Candidates: 11 crystals that contain lead. Target elastic constant C13: 40.5 GPa, within 3.0 GPa. Method: SevenNet-0 in SevenNet 0.13.0, one candidate at a time.

Earlier calculations supply the volume per atom for each candidate. The table below gives them.

```
candidate	volume per atom (Å³)
Pb3BPO3 (P6_3/mmc)	18.6
SnPbB2O6 (R-3)	12.5
Pb2SbF (P4/mmm)	28.4
SrNb2PbO6 (P4/mmm)	13.7
ZrTiPb2O6 (P4/mmm)	13.8
Sc4CdPb (P-6m2)	23.6
Mn6GaPbC2 (P4/mmm)	12.0
Zr3Cu4Pb2 (P-62m)	18.5
SnPb2S3 (P-3m1)	26.4
Ba2TiPbO6 (P4mm)	15.1
Zn5PbTe6 (P3m1)	31.9
```

For crystals that contain lead, volume per atom and elastic constant C13 tend to move in opposite directions. Earlier results show a larger volume per atom mostly paired with a lower elastic constant C13. This steers the choice.

First up: Zn5PbTe6, with a calculated elastic constant C13 of 26.6 GPa.

The result is too low. Next is Pb2SbF, with a smaller volume per atom (28.4 Å³). It gives 31.9 GPa.

The linear estimate calls for a volume per atom near 22.7 Å³. The closest remaining candidate is Sc4CdPb, with 23.6 Å³. The result is 40.5 GPa.

This crystal fits the requirement. No further candidates are needed.